For Mg4H7F (Amm2), the strain along [010] under uniaxial stress giving a mean nearest-neighbour distance of 1.9293 Å within 0.0007 Å is located with PET-MAD-S 1.6 calculations in UPET. The settings available for runs are limited to -1.5, -1, -0.5 and 0 %.

A first run is made at 0 %, giving 1.9340 Å.
It is known that stretching a crystal usually moves its atoms apart. With the current value too high, -0.5 % was therefore chosen next, and 1.9297 Å was obtained.
This result lies within the tolerance of the target value, so no further runs were made.